At which biaxial strain in the (0001) plane does the band gap of Nb2PbO6 (R3) reach 2.699 eV, within 0.005 eV? We answer this with PBEsol calculations in Quantum ESPRESSO. Runs can be performed at 0, +0.5, +1 and +1.5 %, but not at any intermediate setting.

We start at 0 %, which gives 2.728 eV.

A value that is too high at an end setting leaves only one direction open. Moving that way, we try +0.5 % next and find 2.697 eV. This matches the target of 2.699 eV within the tolerance, so the search ends.